The density of states near the Fermi level of Mn3Ni3AsP2 (P-6) should come to 0.672 states/eV per atom, within 0.008 states/eV per atom. The question is which biaxial strain in the (0001) plane achieves this. Runs with PBEsol in VASP are used to find out. The search is limited to -2.4, -1.2, 0, +1.2 and +2.4 %. Runs cannot be made at any other setting.

The opening run uses +2.4 %. It yields 0.713 states/eV per atom. The first run used the setting at one end of the range. Its value was too high. Only settings on one side remain. The next run uses 0 %. It gives 0.631 states/eV per atom.

The last two runs suggest, on a straight line, a setting of about +1.2 %. The nearest available one is +1.2 %. At +1.2 %, the value is 0.677 states/eV per atom. This is within the tolerance. The search ends.